We look for a crystal among 15 crystals that contain aluminium with a formation energy of -0.438 eV/atom, to within 0.050 eV/atom. Each run covers one candidate, with PBE in GPAW.

For each candidate, the mean nearest-neighbour distance from earlier calculations is listed below.

```
candidate       structure  mean nearest-neighbour distance (Å)
BaZrAl4Si2Ge2        P2/m                                 2.60
AlPt            CsCl type                                 2.68
AlNi3          Cu3Au type                                 2.52
ScAlN2               P3m1                                 1.95
Al3Ni5Ge2          P4/mmm                                 2.52
YSc3Al2N6              Cm                                 2.07
TiAlCoCu             P4mm                                 2.53
AlPb2              I4/mmm                                 3.15
AlGaIn2As4           Pmm2                                 2.54
TiTaAl2            I4/mmm                                 2.83
AlCoRuSn             P4mm                                 2.63
CaAlAgAs2            Pmmm                                 2.73
Al2Cu2Se3S             C2                                 2.35
La2AlBiO6          P4/mmm                                 2.14
Al2RhRu           Heusler                                 2.60
```

The choice is guided by earlier results for crystals that contain aluminium: there, a larger mean nearest-neighbour distance mostly means a higher formation energy.

We start with TiAlCoCu. Its formation energy comes out as -0.353 eV/atom. The result is above the target, so the next candidate has a smaller mean nearest-neighbour distance. AlNi3, at 2.52 Å, gives -0.430 eV/atom. With the target, -0.438 eV/atom, met, this is the crystal sought. The search ends after two runs.